We have 10 crystals that contain gallium. We want one with a density of 5.3 g/cm³, give or take 0.1 g/cm³. Each candidate is calculated separately with r2SCAN+rVV10 in the unnamed plane-wave code.

Before starting, look at the mean atomic mass. The table gives it for all candidates.

| candidate | mean atomic mass (u) |
|---|---|
| GaAuSb (P4/nmm) | 129 |
| Ga3InTeSe3 (P3m1) | 86 |
| CrGa2S4 (P-3m1) | 46 |
| Ga2Bi2Te3S3 (Pm) | 104 |
| AlGaAsP (R3m) | 51 |
| GaIn3O6 (R3) | 51 |
| Ga3InSe3S (P3m1) | 74 |
| GaBSb2 (P-6m2) | 81 |
| AlGa3As2P2 (R3m) | 56 |
| ScAlGa2O6 (P1) | 31 |

Earlier work on crystals that contain gallium gives us a hint. If the mean atomic mass is higher, the density is mostly higher as well. We follow this hint when choosing.

Let us begin with GaBSb2. Its density is 4.8 g/cm³.

The value lies below the target. The next candidate should have a higher mean atomic mass. Ga2Bi2Te3S3 has 104 u, and it gives 6.4 g/cm³.

A straight line through the last two results puts the target at a mean atomic mass of about 88 u. Of the remaining candidates, Ga3InTeSe3 comes nearest (86 u), and it gives 5.3 g/cm³.

This is the crystal we were looking for. The search stops here.